Using UPET 0.3.1 with PET-OMat-S, we looked for the pressure at which MnFe6Pt (Cmmm) attains a lattice parameter b of 11.5360 Å, accepting results within 0.0060 Å. Runs are available at 0, 1.5, 3 and 4.5 GPa and at no other settings.

Beginning at 0 GPa, we find 11.5805 Å.

The value so far is too high. Since pressure usually shortens the lattice parameters, the next run moved to 3 GPa, which gave 11.5009 Å.

From a straight line through the last pair of results, the target should be reached near 1.7 GPa. The nearest setting available to us is 1.5 GPa, and it yields 11.5385 Å.

That result lies within the tolerance, and no further runs were needed. The search took three runs in total.